Screening crystals of space group P-6m2 for a crystal with a given effective electron mass

The aim is to find which of 9 crystals of space group P-6m2 has an effective electron mass of 0.266 mₑ within 0.020 mₑ. Calculations with LDA in CP2K 2026.2 treat the candidates one after the other. The table below gives the minimum direct gap of every candidate from earlier calculations.

```
candidate  minimum direct gap (eV)
GaInSe2                        0.4
BN                             4.3
Ca2IBr3                        3.2
Mg2PCl                         0.7
BAs                            0.6
BP                             0.7
AlSe                           2.0
Y2ScAlO6                       3.1
KCdCO3F                        1.8
```

Earlier results for crystals of space group P-6m2 show that those with a larger minimum direct gap mostly have a larger effective electron mass, and this guides the choice of candidates.

1. KCdCO3F comes first, with a calculated effective electron mass of 0.405 mₑ.
2. The result lies above the target, which points to Mg2PCl with its smaller minimum direct gap of 0.7 eV. It yields 0.256 mₑ.

The value matches the target of 0.266 mₑ within the tolerance, so this crystal ends the search after two runs.